# Finding the biaxial strain in the (110) plane at which MgF2 (rutile) reaches a target band gap

At what biaxial strain in the (110) plane is the band gap of MgF2 (rutile) 6.940 eV, to within 0.020 eV? We find out with rev-vdW-DF2 calculations in VASP. The geometries are those relaxed beforehand with r2SCAN. Runs are possible only at 0, +1, +2 and +3 %.

At 0 %, the first result is 7.105 eV. The first run uses the setting at one end of the range and gives a value that is too high. Only settings on one side remain, so +1 % comes next. It gives 6.985 eV. The last step helped but did not go far enough. We push on to +3 %, which gives 6.749 eV. Since the results at +1 % and +3 % bracket the target, we try +2 % in between and get 6.867 eV. +1 % and +2 % sit next to each other in the list of settings. Their results enclose 6.940 eV, but each misses it by more than the tolerance. The search stops here with +1 % as the closest, at 6.985 eV. A straight line between the two points crosses the target near +1.4 %.